# Finding the biaxial strain in the (0001) plane that gives In3AsPN (P3m1) the wanted mean nearest-neighbour distance

I need the biaxial strain in the (0001) plane at which In3AsPN (P3m1) has a mean nearest-neighbour distance of 2.4199 Å, with a tolerance of 0.0010 Å. To find it I ran PBE calculations in VASP 6.6.1 at several settings. My runs are limited to 0, +1.5, +3 and +4.5 %.

My first setting was +3 %, which gives 2.4287 Å.

Status: the value is too high. From physics, stretching a crystal usually moves its atoms apart. I therefore ran +1.5 % next, which returned 2.4193 Å. This is close enough to the target of 2.4199 Å, and the search ends after two runs.